To find which of 13 crystals that contain zinc has a minimum direct gap of 1.293 eV within 0.100 eV, I calculated the minimum direct gap for one candidate at a time with PBE in FLEUR. The crystal structures were relaxed beforehand with PBEsol, not with the method used for these values.

For each candidate the mean atomic mass is already available:

| candidate | structure | mean atomic mass (u) |
|---|---|---|
| MgZnO2 | Pmmn | 30.4 |
| MgZnTl2H6 | Fm-3m | 50.4 |
| Cu2ZnSnS4 | I-4 | 54.9 |
| MgZnSe2 | R-3m | 61.9 |
| K4ZnAs2 | R-3m | 53.1 |
| ZnGaTlO4 | R3m | 57.6 |
| Zn2PI | P3m1 | 72.2 |
| ZnS | zinc blende | 48.7 |
| Mg2ZnCdS4 | C2/m | 44.3 |
| MgZnO2 | I4_1/amd | 30.4 |
| Zn3TeS2 | P3m1 | 64.6 |
| CdZnS2 | R3m | 60.5 |
| KZnF3 | cubic perovskite | 32.3 |

A rule of thumb from earlier work on crystals that contain zinc: where the mean atomic mass is higher, the minimum direct gap is mostly smaller. This guides the choice here.

The first candidate is MgZnSe2, and its minimum direct gap comes out at 0.690 eV.

We are below the target, so I chose ZnGaTlO4, which has a lower mean atomic mass (57.6 u). The calculation gives 0.486 eV.

So ZnGaTlO4 didn't follow the trend. Its result is further off, and the mean atomic mass is evidently not all that counts. To bring the value up, the next candidate needs a lower mean atomic mass. That is MgZnTl2H6, with 50.4 u, which gives 0.977 eV.

Fitting a straight line to the last two results gives a mean atomic mass of about 45.8 u. The remaining candidate closest to that is Mg2ZnCdS4 (44.3 u), and it comes out at 1.338 eV.

So this crystal is the one, found after four runs.